## The biaxial strain in the (0001) plane at which In5As2P3 (R3m) reaches the wanted in-plane stress

Our aim was to tune the biaxial strain in the (0001) plane until the in-plane stress of In5As2P3 (R3m) came within 0.30 GPa of 2.27 GPa. All runs were done in VASP with PBEsol. Our choice was restricted to the settings we could actually run, which were -2.4, -1.2, +1.2 and +2.4 %.

We started at +2.4 % and got 2.82 GPa.

Our current value is too high. From physics we expect that more stretching needs more tensile stress. Following that, we chose +1.2 %, and it gave 1.47 GPa.

We could not find a setting that hits 2.27 GPa within the tolerance. It sits between the results of the neighbouring settings +1.2 % and +2.4 %. Of these, +2.4 % comes closest with 2.82 GPa. Drawing a straight line between them suggests the target would be reached at about +1.9 %.